### Determination of the biaxial strain in the (001) plane at which CdSi2SnO6 (C2/c) attains a given volume per atom

For CdSi2SnO6 (C2/c), the volume per atom depends on the biaxial strain in the (001) plane. The aim is to find the setting that gives 13.12 Å³ within a tolerance of 0.05 Å³, and SevenNet-l3i5 calculations in SevenNet are used for this. The settings at which a calculation may be performed are restricted to -2.4, -1.2, 0, +1.2 and +2.4 %.

At 0 %, the calculation yields 13.37 Å³. It is known that stretching a crystal usually gives it more volume. With the current value too high, the setting is therefore moved to -1.2 %, and 13.15 Å³ is obtained. This is within the tolerance, and the search is ended.